For Fe4Co2NiPt (C2/m), the biaxial strain in the (001) plane is varied until the strain normal to the plane comes to -1.38 %, within 0.10 %. The calculations use EAM in LAMMPS. Runs are possible at -2, -1, +1 and +2 % only.

At -2 %, the result is 1.32 %. The current value is too high. Since a crystal that is stretched in a plane usually gets thinner across it, the next run uses +1 %, which gives -0.68 %. From the last two runs, a linear estimate gives roughly +2.0 %. The closest setting that can be used is +2 %. It yields -1.37 %. That meets the target of -1.38 %. Search complete.